This section determines, by calculation with BLYP in SIESTA, the strain along [0001] under uniaxial stress that gives Mg2ZnO3 (P-3m1) a mean nearest-neighbour distance of 2.1403 Å to within 0.0006 Å. At settings other than -3.6, -2.4, -1.2 and 0 %, no runs could be done.

The first run, at −2.4 %, gives 2.1444 Å. The current result is too high, and stretching a crystal usually moves its atoms apart. This fixes the side on which the next setting is chosen. At −3.6 % the calculation gives 2.1402 Å. This result is close enough to the target of 2.1403 Å, so the search stops here, after two runs in total. The interpolated setting for exactly 2.1403 Å is about −3.57 %.